## Selection of a crystal of prescribed band gap from crystals of space group Pmm2 that contain oxygen

For 8 crystals of space group Pmm2 that contain oxygen, the band gap is computed candidate by candidate with PBEsol in the unnamed code until one reaches 3.7 eV within 0.1 eV.

From earlier calculations, the candidates have the following volumes per atom:

| candidate | volume per atom (Å³) |
|---|---|
| ZrSnPb2O6 | 14.10 |
| Zr4TiSn3O16 | 12.25 |
| Ca2ZrSnO6 | 13.63 |
| Sr2ZrSnO6 | 13.72 |
| BaSrTi2O6 | 12.23 |
| Zr4Ti3SnO16 | 11.80 |
| BaTi2PbO6 | 12.49 |
| BaCaTi2O6 | 12.08 |

Among crystals of space group Pmm2 that contain oxygen, previous calculations indicate that those with a larger volume per atom mostly have a larger band gap, which is used to select the next candidate. Initial candidate: Zr4TiSn3O16, with 1.9 eV. The result is too low. Next is a crystal with a larger volume per atom: Sr2ZrSnO6, with 13.72 Å³. It gives 3.7 eV. This crystal is therefore identified as the one sought, and no further candidates are examined.